Calculations with HSE06@PBE in GPAW 26.7.0 seek the strain along [100] under uniaxial stress at which the band gap of SiGeO4 (Cmmm) equals 4.688 eV, within 0.010 eV. Structure relaxation was done earlier, with PBE. Runs can be made at -2, -1, 0, +1 and +2 % only.

The first run is made at 0 %. The result is 4.630 eV.

The value is below the target. The direction is not yet known, so a second run follows at +2 %. The result is 4.531 eV.

A linear estimate from the last two runs puts the target near −1.2 %. The closest setting is −1 %, which gives 4.682 eV.

The result lies within the tolerance. No further runs were needed.